The aim was to find the biaxial strain in the plane normal to [001] for which the volume per atom of BaTiO3 (P4mm) equals 12.54 Å³ to within 0.01 Å³. To this end, PBEsol calculations were run with the unnamed code. Calculations can be performed only at the following settings: -2.04, -1.4, -1.04 and 0 %.

The starting point was 0 %, for which 12.65 Å³ was found. A value that is too high has been obtained up to this point. Since stretching a crystal usually gives it more volume, the setting -1.04 % is selected next, and the result is 12.58 Å³.

According to a straight line through the last two runs, the target lies at about -1.63 %. The closest setting available, -1.4 %, gave 12.56 Å³. The last two results, joined by a straight line, place the target at about -1.76 %. At -2.04 %, the nearest setting available, 12.54 Å³ was obtained. The tolerance is met, and the search is concluded with four runs in total.